The question considered here is which strain along [100] under uniaxial stress brings the volume per atom of Ta2Nb2CN3 (Cm) to 10.840 Å³, to within 0.010 Å³. It is answered by calculations in SevenNet 0.13.0 with SevenNet-l3i5. Runs were possible at -3, -2, -1 and 0 % only, and the discussion below is confined to these settings.

The search begins at 0 %, where the result is 10.975 Å³. At −2 %, the calculation gives 10.863 Å³. This setting was selected because the preceding value was too high and because stretching a crystal usually gives it more volume.

The value moved towards the target but did not reach it. A calculation further along, at −3 %, gives 10.807 Å³. It follows that none of the available settings satisfies the criterion. The target of 10.840 Å³ lies between the values obtained at −3 % and −2 %, two neighbouring settings, but each deviates by more than the tolerance. The smaller deviation belongs to −2 %, at 10.863 Å³. By linear interpolation, the target would be reached at approximately −2.4 %.